Which of 13 crystals that contain barium has an elastic constant C33 of 47.2 GPa, within 10.0 GPa, was determined by calculating the elastic constant C33 of the candidates one by one with PBEsol in VASP 6.6.1. The following table lists the candidates together with their formation energy, taken from earlier calculations.

| candidate | formation energy (eV/atom) |
|---|---|
| Ba2HfNbO6 (P4/mmm) | -3.21 |
| BaPdAs (P-6m2) | -0.95 |
| BaAuAs (P-6m2) | -0.94 |
| BaSr2Hf3O9 (P4/mmm) | -3.48 |
| Ba3Hf2PbO9 (P4/mmm) | -2.91 |
| BaNaVF6 (P312) | -3.20 |
| BaSr3Sb2O (I4mm) | -1.64 |
| BaClF (P4/nmm) | -3.34 |
| BaPH (R3m) | -0.78 |
| BaAlSn (P-6m2) | -0.50 |
| BaAlGeH (P3m1) | -0.58 |
| BaAu2Se2 (I4/mmm) | -0.68 |
| BaTiSe3 (P3m1) | -1.24 |

Earlier results for crystals that contain barium show that those with a higher formation energy mostly have a lower elastic constant C33. This trend was used to guide the choice of candidates.

1. The first candidate was BaClF, for which an elastic constant C33 of 68.1 GPa was obtained.
2. Since the value exceeded the target, BaNaVF6, with a higher formation energy of -3.20 eV/atom, was calculated next, yielding 65.7 GPa.
3. The result lay above the target. Accordingly, a candidate with a higher formation energy was selected, namely Ba3Hf2PbO9 (-2.91 eV/atom), which gave 299.3 GPa.
4. The value for Ba3Hf2PbO9 runs against the assumed trend and lies further from the target, which shows that more than the formation energy is involved. Further candidates were considered. As the value was too high, BaAlSn was taken next because of its higher formation energy of -0.50 eV/atom. A value of 54.7 GPa was obtained.

This crystal is therefore the one that was sought, and the search was ended.